Among 11 crystals of space group Cm, find one with an effective electron mass of 0.11 mₑ to within 0.02 mₑ. Each candidate needs its own rev-vdW-DF2 calculation in CP2K 2026.2. The structures were relaxed beforehand with PBE.

We start from known values. Earlier calculations give the band gap listed here for each candidate.

| candidate | band gap (eV) |
|---|---|
| Ga3As2P | 0.403 |
| MgGe2PbN4 | 1.177 |
| Y2AlBN4 | 1.758 |
| ScAl3Ga2B2N8 | 3.130 |
| YAl4GaN6 | 2.790 |
| Zn3CdHgPbSe6 | 0.930 |
| AlIn2BN4 | 0.575 |
| Zn3Cd2PbSe6 | 1.113 |
| Zn3Hg2PbSe6 | 0.952 |
| AlGa2BN4 | 2.643 |
| Al2SiGeO7 | 3.387 |

Earlier work on crystals of space group Cm helps here. In those crystals, the effective electron mass mostly rises as the band gap rises. So we pick candidates accordingly.

We begin with ScAl3Ga2B2N8. It gives 0.77 mₑ. This is above the target. Next comes Ga3As2P, whose band gap is smaller: 0.403 eV. It gives 0.03 mₑ. A straight line through the last two results puts the target at a band gap of about 0.698 eV. Of the candidates left, AlIn2BN4 comes nearest, at 0.575 eV, and it gave 0.15 mₑ. Consider where the search has led. The rule we followed, together with the results, puts the band gap of the wanted crystal between 0.403 eV and 0.575 eV. We have no untried candidate in that range, so the search stops. Of all the results, that of AlIn2BN4 came nearest, at 0.15 mₑ.